Using VASP 6.6.1 with r2SCAN, I determine at which biaxial strain in the (001) plane the mean nearest-neighbour distance of YCuSO (Pmm2) is 2.2186 Å, to within 0.0020 Å. The set of settings I can compute is fixed to 0, +0.8, +1.6 and +2.4 %, and no other setting can be checked.

The first run, at +1.6 %, gives 2.2066 Å.

The result so far is too low. Since stretching a crystal usually moves its atoms apart, I move to +2.4 %, which gives 2.2182 Å. This is within the tolerance, so I stop here.